# Which of the crystals that contain phosphorus meets a target transverse speed of sound

This search looks for a transverse speed of sound of 2.501 km/s, within 0.060 km/s, among 10 crystals that contain phosphorus, calculating one candidate at a time with LAK in VASP.

The table lists the known mean atomic mass of each candidate.

```
candidate          mean atomic mass (u)
LaP (rock salt)                    84.9
Al2InAsP2 (P3m1)                   50.9
Al3As2P (I-4m2)                    43.6
Al4AsP3 (P-43m)                    34.5
Al4As3P (P-43m)                    45.5
GaP (zinc blende)                  50.3
AlP (zinc blende)                  29.0
GaAlP2 (P-4m2)                     39.7
InP (wurtzite)                     72.9
GaP (wurtzite)                     50.3
```

Among crystals that contain phosphorus, earlier results link a higher mean atomic mass to a lower transverse speed of sound in most cases. The search uses this.

The first candidate is GaP (zinc blende), with a transverse speed of sound of 3.750 km/s.

Since the result lies above the target, InP comes next, with a higher mean atomic mass of 72.9 u. Its value is 2.527 km/s.

With this result, the crystal sought is found after two runs.